### Adjustment of the mean nearest-neighbour distance of ReMo3Se4S4 (P3m1) by biaxial strain in the (0001) plane

The question addressed here is what biaxial strain in the (0001) plane gives ReMo3Se4S4 (P3m1) a mean nearest-neighbour distance of 2.4438 Å, within 0.0004 Å. It is answered by a sequence of PBE+D3(BJ) calculations in GPAW 26.7.0. Calculations are available only at the following settings: -2.25, -1.5, -0.75 and 0 %.

At 0 %, the initial calculation yields 2.4505 Å. So far the result is too high. It is known that stretching a crystal usually moves its atoms apart. The search therefore moves to -1.5 %, which yields 2.4438 Å. This value meets the target of 2.4438 Å within the tolerance, which concludes the search.